# Determination of the thickness of a film with (11-20) faces at which Zn3HgS4 (P3m1) attains a prescribed electron affinity

At which thickness of a film with (11-20) faces does the electron affinity of Zn3HgS4 (P3m1) come to 3.503 eV, within 0.030 eV? Calculations with HISS, carried out in the unnamed code, are used to answer this. Prior to the calculations, each crystal structure had been relaxed with HSE06. Runs are possible at 3.9, 5.8, 7.7 and 9.6 Å, and at no intermediate or other setting.

At 9.6 Å, the first calculation yields 3.730 eV.

The first run, at the extreme setting, gave a value that was too high, which leaves only one direction open. The run at 7.7 Å comes next and yields 3.690 eV.

The direction was correct but the step was insufficient. At 5.8 Å, further along, the result is 3.501 eV.

The result at 5.8 Å, 3.501 eV, lies within the tolerance. The search therefore ends after three runs.